For 10 crystals of four elements, the Young's modulus is not yet known. The crystal that reaches 33.0 GPa, within 8.0 GPa, is located by calculating the candidates successively with MACE-MPA-0 in MACE 0.3.16.

Previous calculations have established the volume per atom of all candidates. The values are collected in the table that follows.

```
candidate           volume per atom (Å³)
MgCdHg8Se10 (P3m1)                 30.59
NaLiTa2O6 (Pmm2)                   12.75
CsErSe3S (Aem2)                    28.83
TiNbAl2Co8 (R3m)                   12.32
AlGaTlP3 (Imm2)                    22.88
Ti3GeN4O2 (P1)                     16.25
Zn4B3SbO10 (Cm)                    12.10
TiAl2Ni2W (Imm2)                   13.32
ZrHfTi2N4 (C2/m)                   10.80
HfTaVC2 (R3m)                      12.56
```

Among crystals of four elements, a larger volume per atom has generally gone together with a lower Young's modulus in earlier results, and the search makes use of this. Zn4B3SbO10 is calculated first and gives 70.5 GPa. A larger volume per atom is called for, as the last value was too high. For Ti3GeN4O2, with a volume per atom of 16.25 Å³, the calculation gives 73.8 GPa. Against the expected tendency, Ti3GeN4O2 lies further from the target. Evidently the volume per atom does not determine the result alone. The search proceeds. As the result exceeds the target, the next candidate should have a larger volume per atom. AlGaTlP3, with 22.88 Å³, gives 86.8 GPa. The calculation for AlGaTlP3 does not follow the rule of thumb, as the result moves away from the target. Other factors besides the volume per atom are evidently involved, and further candidates are considered. Since the value is too high, CsErSe3S is calculated next, its volume per atom (28.83 Å³) being larger. The result is 45.9 GPa. The value lies above the target. The search therefore turns to MgCdHg8Se10, whose volume per atom of 30.59 Å³ is larger, and obtains 34.9 GPa. This value agrees with the target of 33.0 GPa within the tolerance, so this crystal is the one sought.